At which pressure does the lattice parameter c of InSbSe3 (R3m) reach 25.7598 Å, within 0.0500 Å? We answer this with PET-OMAD-S calculations in UPET. The accessible settings are restricted to 0, 2, 4 and 8 GPa.

Starting at 0 GPa gives 26.2221 Å.

With the value too high, the next step follows from physics: pressure usually shortens the lattice parameters. Hence 2 GPa, giving 25.8692 Å.

The step went the right way but not far enough, so 4 GPa follows. It gives 25.6177 Å.

No available setting reaches the target of 25.7598 Å within tolerance. The results for the neighbours 2 GPa and 4 GPa lie on either side, with 2 GPa closest at 25.8692 Å. A straight line between them meets the target at about 2.9 GPa.